**Searching crystals that contain gallium for a target minimum direct gap**

The target is a minimum direct gap of 0.442 eV, with a tolerance of 0.080 eV. There are 14 crystals that contain gallium to choose from. Each minimum direct gap comes from a PW91 calculation in SIESTA 5.4.2. Geometries were taken from a PBEsol relaxation done beforehand.

Each candidate has a known mean atomic mass. These values are listed here.

```
candidate	structure	mean atomic mass (u)
AlGa2P2N	Imm2	40.40
Al2GaIn2As5	Cm	72.79
BaZrGa2O6	P4/mmm	46.40
Al2GaIn3Sb6	P-4m2	99.89
Sc2AlGaO6	R3	28.26
Y2ScGaN4	Cm	43.56
Al3Ga2Sb5	C2	82.92
Sc2AlGaN4	R3m	30.33
GaAs	zinc blende	72.32
Sc3Ga2N5	C2/m	34.43
Sc2Al3Ga2N7	Cm	29.17
GaInN2	Pmc2_1	53.14
Al3GaIn2P6	Cm	47.18
AlGa5As6	P3m1	68.76
```

Earlier results for crystals that contain gallium show a trend. Those with a higher mean atomic mass mostly have a smaller minimum direct gap. This trend guides the choice of candidates.

The search starts with Sc2Al3Ga2N7. The result is 2.505 eV. This lies above the target. Next is GaAs, whose mean atomic mass is higher, at 72.32 u. Its result is 0.438 eV. This crystal meets the target. No further candidates were checked.